For Si4GeSn2C (Cm), we look for the biaxial strain in the (001) plane at which the mean nearest-neighbour distance equals 2.222 Å within a tolerance of 0.001 Å. The answer is found by running r2SCAN calculations in GPAW 26.7.0 at several settings. Because runs are possible only at -0.75, 0, +0.75 and +1.5 %, any setting outside this list lies beyond what the data set can address.

The first run, at −0.75 %, gives 2.203 Å. The result up to here was too low. Given that stretching a crystal usually moves its atoms apart, the appropriate next setting was +0.75 %, and it gave 2.216 Å. A linear estimate from the last two runs places the target near +1.44 %, so the next run is made at the nearest available setting, +1.5 %. It yields 2.222 Å. That result lies close enough to the target of 2.222 Å, and no further runs were needed.